# Finding the strain along [001] under uniaxial stress that gives ZnS (zinc blende) a target volume per atom

The goal is the strain along [001] under uniaxial stress that brings the volume per atom of ZnS (zinc blende) to 18.706 Å³, within 0.006 Å³. We calculate with PBEsol+D3(BJ) in GPAW. A run is possible at -3, -2, -1 and 0 %, and at no setting in between or beyond.

A first run at -3 % returns 18.584 Å³. So far the result is too low. Because stretching a crystal usually gives it more volume, the next run uses -1 % and obtains 18.668 Å³. A straight line through the two latest runs hits the target at roughly -0.1 %. At 0 %, the nearest available setting, the result is 18.710 Å³. The target, 18.706 Å³, is reached within the tolerance, and the search stops.